Which of 12 crystals that contain indium has a shear modulus of 21.81 GPa, within 4.00 GPa? To find out, I calculated the shear modulus for one candidate at a time. I used MACE-MPA-0 in MACE. We begin with known values. The following table gives the formation energy of each candidate from earlier calculations.

```
candidate        structure  formation energy (eV/atom)
Sc6InN7               R-3m                       -1.63
Sc2InN3              P-3m1                       -1.19
InAlSb2                R3m                       -0.13
Al2GaIn3Sb4As2          C2                        0.03
Na5In3O4            I4/mmm                       -1.03
LuScIn2O6            P-3m1                       -2.65
KMg2InS4             I-42m                       -1.10
In2CdGeP4            I-42m                       -0.16
GaIn2P3             C222_1                       -0.29
GaInN2                P3m1                       -0.19
Al3In           Cu3Au type                        0.15
MgAlIn3CdO8            R3m                       -2.03
```

We use a trend to guide the search. For crystals that contain indium, earlier results link a higher formation energy to a lower shear modulus in most cases.

The search begins with Al3In. Its shear modulus is 14.90 GPa. Since the value is too low, the search moves to a lower formation energy. The next candidate is InAlSb2, with -0.13 eV/atom. It gives 19.96 GPa. This crystal meets the target. No further candidates need to be checked.